# Adjusting the mean nearest-neighbour distance of Zr2TiSiO8 (Cmmm) by varying the strain along [100] under uniaxial stress

Which strain along [100] under uniaxial stress brings the mean nearest-neighbour distance of Zr2TiSiO8 (Cmmm) to 1.8876 Å, within 0.0009 Å, was established by successive MACE-MPA-0 calculations with MACE. Only the settings -3, -2, -1 and 0 % can be examined, as the runs are restricted to these values.

The value obtained at -1 %, the starting point, is 1.8940 Å.

Because stretching a crystal usually moves its atoms apart, a result that is too high points to the side of the range where -2 % lies, and the run at that setting gave 1.8880 Å. This lies within the tolerance, and the search ended there.